**The biaxial strain in the (001) plane at which TiZn (CsCl type) attains a prescribed maximum zone-centre phonon frequency without LO shift**

The target is a maximum zone-centre phonon frequency without LO shift of 232.70 cm⁻¹ for TiZn (CsCl type), with a tolerance of 0.40 cm⁻¹. The biaxial strain in the (001) plane is varied between runs, each calculated with PBEsol in GPAW. At settings other than -1.6, -0.8, 0, +0.8 and +1.6 %, no runs could be done.

The search begins at 0 %, where the result is 234.36 cm⁻¹. The value lies above the target. To establish the direction of change, a further run is made at -0.8 %, which yields 237.57 cm⁻¹. The step was in the wrong direction. Going to the opposite side, at +0.8 %, gives 232.92 cm⁻¹. This result is close enough to the target of 232.70 cm⁻¹, so the search stops here, after three runs in total.